**Locating a target value of ionisation energy among films that contain beryllium**

This section describes a search among 13 films that contain beryllium for an ionisation energy of 11.6 eV (tolerance 0.1 eV). Candidates were calculated sequentially with HSE06@PBE in GPAW. Structural relaxation had been carried out with r2SCAN before the present calculations. Earlier calculations provide the band gap for every candidate. These values are collected in the following table.

```
candidate	crystal structure	film	band gap (eV)
Zn2BeSeS2(11-20)	P3m1	3.7 Å	4.300
Zn2BeTeS2(010)	Imm2	5.9 Å	1.749
BeF2(0001)	P3_121	8.7 Å	9.443
BeO(001)	P4_2/mnm	8.1 Å	7.073
BeCdSn2P4(100)	I-4	11.3 Å	1.494
BeS(10-10)	wurtzite	11.8 Å	4.515
CaBe2As2(11-20)	P-3m1	5.8 Å	1.438
Zn2BeS3(11-20)	P3m1	7.3 Å	4.152
BeCd4Te3Se2(010)	Cm	6.5 Å	2.339
ZnBeHgTe3(010)	Cm	4.3 Å	2.704
BeSiAs2(110)	I-42d	11.3 Å	1.083
Na2Be2O3(001)	P2_1/c	9.8 Å	4.628
ZnBeCdSe3(11-20)	P3m1	7.9 Å	2.850
```

For films that contain beryllium, earlier calculations indicate that the ionisation energy is mostly higher where the band gap is larger. This relation informed the order in which candidates were examined.

1. Starting with Na2Be2O3(001), the calculated ionisation energy is 6.0 eV.
2. As the result falls short of the target, we turned to BeF2(0001), whose band gap is larger (9.443 eV). The calculated value is 11.5 eV.

Its value matches the target of 11.6 eV within the tolerance, so this is the crystal being looked for.